Determination of the biaxial strain in its plane at which CdSnSeS (single layer) reaches a specified mean nearest-neighbour distance

The aim is to determine the biaxial strain in its plane for which CdSnSeS (single layer) attains a mean nearest-neighbour distance of 2.6073 Å, within a tolerance of 0.0020 Å. The calculations are carried out in CP2K 2026.2 with LDA. Calculations are available only at the following settings: -1.6, -0.8, 0, +0.8 and +1.6 %.

Starting at +0.8 %, the value obtained is 2.5656 Å. Being too low, this value calls for a second run, since the direction cannot be inferred from one point. At −0.8 % the result is 2.5944 Å.

A straight line through the last two runs reaches the target at about −1.52 %. The nearest available setting is −1.6 %, which gives 2.6064 Å. This is close enough to the target of 2.6073 Å to satisfy the tolerance. The search therefore ends, having required three runs.